# Which pressure gives ScTaO4 (Pc) the minimum optical phonon frequency we want

The target is a minimum optical phonon frequency of 134 cm⁻¹ for ScTaO4 (Pc), within 1 cm⁻¹. I varied the pressure and calculated each setting with PBEsol in VASP 6.6.1. The settings available to me are 0, 3, 6 and 12 GPa, and nothing in between.

The first run, at 0 GPa, gives 131 cm⁻¹. My first run sat at the very end of the available settings. Its value came out too low. So the search can only move in one direction. I ran 6 GPa next. The result is 137 cm⁻¹. Drawing a straight line through the last two points puts the target near 3.0 GPa. The nearest setting I can use is 3 GPa. It gives 134 cm⁻¹. That result meets the target within the tolerance. No further runs are needed.